Finding a target band gap among crystals that contain oxygen

Among 10 crystals that contain oxygen, we look for a band gap of 2.258 eV. A deviation of up to 0.100 eV is accepted. Candidates are calculated one by one with PBE, using GPAW. Before these calculations, the structures had been relaxed with LDA.

The mean atomic mass is already known for each candidate. The table lists it.

| candidate | structure | mean atomic mass (u) |
|---|---|---|
| ScNbO4 | P-4m2 | 33.6 |
| Sr2TiNbO6 | P4/mmm | 41.2 |
| Li2HfMoO6 | R-3 | 38.4 |
| InBiTeO2 | I4mm | 96.7 |
| WAs2O7 | P2_1/c | 44.6 |
| Hf2TaWO8 | Cmmm | 70.8 |
| Ba2SrCaTi4O12 | Imm2 | 39.3 |
| TiO2 | I4_1/amd | 26.6 |
| SiGeN2O | Cc | 28.9 |
| Li2TaNbO6 | C2/m | 38.4 |

Among crystals that contain oxygen, earlier results link mean atomic mass and band gap: those with a higher mean atomic mass mostly have a smaller band gap. This helps us pick.

1. First candidate: InBiTeO2. Result: 0.000 eV.
2. Too low. We move to a lower mean atomic mass and pick Hf2TaWO8, whose mean atomic mass is 70.8 u. This gives 0.000 eV.
3. This is too low. So the next crystal should have a lower mean atomic mass. We take Li2HfMoO6, with mean atomic mass 38.4 u. It gives 2.182 eV.

So this is the crystal we were looking for.